**Finding the strain along [0001] under uniaxial stress that gives Mg2TiSiO6 (R3) a chosen volume per atom**

For Mg2TiSiO6 (R3), the task is to find the strain along [0001] under uniaxial stress at which the volume per atom equals 9.96 Å³ to within 0.01 Å³. The runs below are PBE calculations done in the unnamed code. The runs can only be made at the following settings: 0, +1, +2 and +3 %.

The first run, at 0 %, gives 9.75 Å³. To correct a value that is too low, we use the fact that stretching a crystal usually gives it more volume. This leads to +2 %, and the run gives 9.89 Å³. If we draw a straight line through the last two results, it meets the target at roughly +3.0 %. We use the closest setting, +3 %, and obtain 9.96 Å³. This meets the tolerance, and the search finishes.